## A wanted minimum direct gap for Al2O3 (R-3c) by adjusting the strain along [0001] under uniaxial stress

Sought: the strain along [0001] under uniaxial stress that brings the minimum direct gap of Al2O3 (R-3c) to 6.02 eV, within 0.01 eV. Each run uses PBE in FLEUR MaX-R8.1. The structures used here had earlier been relaxed with PBEsol. The available settings are -3, -2, -1 and 0 %. No other setting can be run.

Starting at −2 %, the result is 6.07 eV.

Since the result is too high and a single run says nothing about direction, 0 % is tried next. The result is 6.13 eV.

A straight line through the last two runs reaches the target at about −3.7 %. The nearest available setting, −3 %, gives 6.02 eV.

This is within the tolerance. The search is complete after three runs.